Task: find the biaxial strain in the (001) plane at which Sb4Te5Se (R-3m) has a volume per atom of 30.56 Å³ (tolerance 0.03 Å³). Method: PBE+D3(BJ), in VASP 6.6.1. Runs can be made only at -2.25, -1.5, -0.75 and 0 %.

At -2.25 %, the first run gives 29.89 Å³. It is known that stretching a crystal usually gives it more volume. With the value too low, the search moves to -0.75 %, which gives 30.33 Å³. By a straight line through the last two points, the target lies at about +0.03 %. Next run at 0 %, the nearest possible setting, gives 30.55 Å³. That meets the target of 30.56 Å³ within the tolerance, so no further run is needed.